Which of these 11 crystals that contain lanthanum has a density of states near the Fermi level of 0.384 states/eV per atom, within 0.020 states/eV per atom? We find out by running r2SCAN in VASP on one candidate at a time. Before these calculations, we relax the crystal structures with a different method, PBEsol.

The mean atomic mass is known for each crystal, and we list it below:

```
candidate           mean atomic mass (u)
LaYAu2Bi4 (P4mm)                  182.21
LaC2 (I4/mmm)                      54.31
La3Al (Cu3Au type)                110.93
KLaTiNbO6 (F-43m)                  41.48
LaRu3Si2 (P6/mmm)                  83.05
LaIr2Si2 (I4/mmm)                 115.90
La2TiFeO6 (P4/mmm)                 47.75
LaYV2O6 (P-3m1)                    42.57
La2TiFeSe6 (Fm-3m)                 85.54
LaFe2BiO6 (P4/mmm)                 55.56
LaCo2B2 (I4/mmm)                   55.68
```

Earlier results for crystals that contain lanthanum show that those with a higher mean atomic mass mostly have a higher density of states near the Fermi level. We use that to pick which candidate to try.

First up is LaFe2BiO6. It comes out at 0.354 states/eV per atom. Since we're below the target, we try LaCo2B2, with its higher mean atomic mass of 55.68 u. It gives 0.394 states/eV per atom. This crystal fits 0.384 states/eV per atom, and the search ends here after two runs.